We want the share of P replaced by Sb at which GaP (zinc blende) has a mean nearest-neighbour distance of 2.415 Å, with a tolerance of 0.010 Å. Each run is a PBEsol calculation in VASP. Runs can be done at 0, 25, 50, 75 and 100 %, and at no other setting.

The first setting tried is 100 %, which gives 2.647 Å.

The result of the first run, made at the edge of the range of settings, was above the target. This leaves settings on one side only. Of these, 75 % is run next, with the result 2.502 Å.

The linear estimate from the last two runs is about 60 %. At 50 %, the nearest available setting, the result is 2.459 Å.

A straight line through the last two runs reaches the target at about 24 %. The nearest available setting is 25 %, and it gives 2.410 Å.

The result meets the target of 2.415 Å within the tolerance. The search stops here.